The task is to find which of 9 crystals of space group P-6m2 has a density of 10.81 g/cm³, within 0.10 g/cm³. The density is calculated for one candidate at a time, with rev-vdW-DF2 in VASP. Known values of the mean atomic mass for the candidates are these.

```
candidate  mean atomic mass (u)
TaFeTe4                     125
TaSnS4                       71
CaInH2N                      34
TaMoO4                       57
AlRu5                        89
GaN                          42
Pd2PBr                       81
WMoP2I2                      99
NbPI                         84
```

Among crystals of space group P-6m2, a higher mean atomic mass mostly goes with a higher density. Earlier results show this. The choice of candidate follows from it. The search starts with TaMoO4. The result is 7.90 g/cm³. The value falls short. A higher mean atomic mass should help. AlRu5 has 89 u and gives 10.84 g/cm³. This crystal is the one sought. The search ends.